Using MACE at the MACE-MPA-0 level, I search 12 crystals that contain oxygen for a transverse speed of sound of 2.89 km/s, with a tolerance of 0.04 km/s, calculating one candidate at a time. For guidance, the table below gives the known mean atomic mass of each candidate.

```
candidate	mean atomic mass (u)
LiCuAg6O4 (I222)	65.1
Sc2TiAlO6 (R32)	26.1
Hf2ZnHgO6 (R-3)	71.9
ScNbO4 (C2/c)	33.6
Sc3InO (Pm-3m)	53.1
Si3GeN4O2 (P1)	24.5
YGaO3 (R3c)	41.3
SmTiSO2 (P4/mmm)	52.5
Ba3Sc2O6 (I4/mmm)	54.4
SrCa2PbO (P4/mmm)	78.2
AlInCdO4 (R3m)	45.5
MgZn2CuO4 (Cm)	35.3
```

Since earlier results for crystals that contain oxygen mostly pair a higher mean atomic mass with a lower transverse speed of sound, I use the mean atomic mass to pick which candidate to try.

The first candidate is Sc3InO, for which I obtain 3.51 km/s. Since the value is too high, the next candidate should have a higher mean atomic mass. I take LiCuAg6O4 (65.1 u), which yields 1.62 km/s. From a linear estimate based on the last two results, I expect the target near a mean atomic mass of 57.0 u. The nearest remaining candidate is Ba3Sc2O6, at 54.4 u, which yields 2.87 km/s. I therefore take this crystal as the one I was looking for, since its result meets the target within the tolerance. In total I made three runs.